We searched 8 crystals that contain niobium for one with a density of states near the Fermi level of 0.334 states/eV per atom, within 0.020 states/eV per atom. Each candidate was calculated in turn with PBE in Quantum ESPRESSO.

The candidates and their volume per atom, taken from earlier calculations, are given below.

<table>
<tr><th>candidate</th><th>structure</th><th>volume per atom (Å³)</th></tr>
<tr><td>TiNbSiC</td><td>R3m</td><td>13.680</td></tr>
<tr><td>Nb2CN</td><td>Imm2</td><td>11.229</td></tr>
<tr><td>NbH2</td><td>fluorite</td><td>7.885</td></tr>
<tr><td>NbIr</td><td>P4/mmm</td><td>16.037</td></tr>
<tr><td>NbAlN2</td><td>P3m1</td><td>12.150</td></tr>
<tr><td>TaNb2C3</td><td>Immm</td><td>11.242</td></tr>
<tr><td>NbP</td><td>rock salt</td><td>16.291</td></tr>
<tr><td>TaNbCoRu5</td><td>Pmm2</td><td>14.328</td></tr>
</table>

Earlier results for crystals that contain niobium show that those with a larger volume per atom mostly have a higher density of states near the Fermi level. We used this to guide the choice.

For TaNbCoRu5, the first candidate, the density of states near the Fermi level is 1.153 states/eV per atom. To lower the result, we chose NbH2, whose volume per atom is smaller (7.885 Å³). This gives 0.336 states/eV per atom. This is the crystal that was sought.